# A target formation energy among crystals of space group Imm2

The runs below search 13 crystals of space group Imm2 for one with a formation energy of −0.21 eV/atom, within 0.03 eV/atom. Candidates are taken in turn, and each is calculated with r2SCAN in the unnamed code.

The table below shows the mean nearest-neighbour distance of every candidate, as known from earlier calculations.

| candidate | mean nearest-neighbour distance (Å) |
|---|---|
| In5As2P3 | 2.57 |
| In3SbAsP | 2.65 |
| In5Sb2P3 | 2.61 |
| Ga2InSbAs2 | 2.52 |
| KCuSbO3 | 2.04 |
| HfAu7Pt | 2.81 |
| AlGa4P5 | 2.36 |
| AlGa2SbP2 | 2.43 |
| ZrMo2CN2 | 2.14 |
| Al4GaP5 | 2.37 |
| TaNbAsP | 2.56 |
| MgSiO3 | 1.81 |
| Sc2GeTe2Se2 | 2.70 |

Earlier results for crystals of space group Imm2 show that those with a larger mean nearest-neighbour distance mostly have a higher formation energy, and this guided the choice of candidates.

Calculating Ga2InSbAs2 first yields a formation energy of −0.33 eV/atom.

The result is too low. A crystal with a larger mean nearest-neighbour distance is chosen next, namely In5As2P3, with 2.57 Å, and the calculation gives −0.38 eV/atom.

Contrary to the rule of thumb, In5As2P3 took the value further from the target. The mean nearest-neighbour distance evidently does not decide the outcome by itself, and the search goes on. To bring the value up, the search turns to In3SbAsP, which has a larger mean nearest-neighbour distance of 2.65 Å. Its result is −0.30 eV/atom.

A straight line through the last two results puts the target at a mean nearest-neighbour distance of about 2.74 Å. Of the candidates left, Sc2GeTe2Se2 comes closest, with 2.70 Å, and gives −1.13 eV/atom.

With Sc2GeTe2Se2, the result moved the wrong way despite the rule of thumb, so other factors besides the mean nearest-neighbour distance play a part. The search is continued. Being below the target, this calls for a larger mean nearest-neighbour distance. The next candidate is therefore HfAu7Pt, whose mean nearest-neighbour distance of 2.81 Å leads to −0.22 eV/atom.

This crystal is the one that was looked for, and the search stopped here.